### Finding the biaxial strain in the (110) plane that gives Pb5Te2SeS2 (I4mm) a wanted minimum direct gap

The question here concerns Pb5Te2SeS2 (I4mm): what biaxial strain in the (110) plane brings its minimum direct gap to 0.456 eV, give or take 0.005 eV? Calculations with PBEsol, carried out in Quantum ESPRESSO, provide the answer. The calculations, however, can only be carried out at 0, +0.8, +1.6 and +2.4 %, and at no other settings.

The first run, at +1.6 %, gives 0.551 eV.
The value so far lies above the target. Since one run cannot show the direction to go, we try +0.8 % next and obtain 0.521 eV.
The last step went the right way but not far enough, so the next run is at 0 %, further on. It gives 0.458 eV.
With this result inside the tolerance, the search stops, having taken three runs in total.